Biaxial strain in the (110) plane needed for the target density of ScPdSb (half-Heusler)

We look for the biaxial strain in the (110) plane at which ScPdSb (half-Heusler) has a density of 7.21 g/cm³, within 0.01 g/cm³. All runs use PBEsol in Quantum ESPRESSO. Runs are possible only at 0, +0.75, +1.5 and +2.25 %.

The first result, at +2.25 %, is 7.10 g/cm³. So far the result is too low, and stretching a crystal usually lowers its density. The search therefore moves to +1.5 %, giving 7.16 g/cm³. A straight line through the last two runs reaches the target at about +0.88 %. The nearest available setting, +0.75 %, gives 7.22 g/cm³. The target, 7.21 g/cm³, is met within tolerance. Search complete.